Controlling the strain normal to the plane of NbWMo2 (Pm) with the biaxial strain in the (001) plane: a worked exercise

Problem: at which biaxial strain in the (001) plane does the strain normal to the plane of NbWMo2 (Pm) reach -3.0 %, within 0.3 %? We answer this with calculations using PET-OMAD-S in UPET 0.3.1. The allowed settings are -3, -1.5, +1.5 and +3 %, and no others.

The first run is at -3 %. It gives 3.8 %. Physics helps here: a crystal that is stretched in a plane usually gets thinner across it. The current value is too high. So we move to +1.5 %. Its result is -1.5 %.

We draw a straight line through the last two results. It meets the target near +2.8 %. We run at +3 %, the closest setting, and get -2.8 %. This is within the tolerance. The search ends here.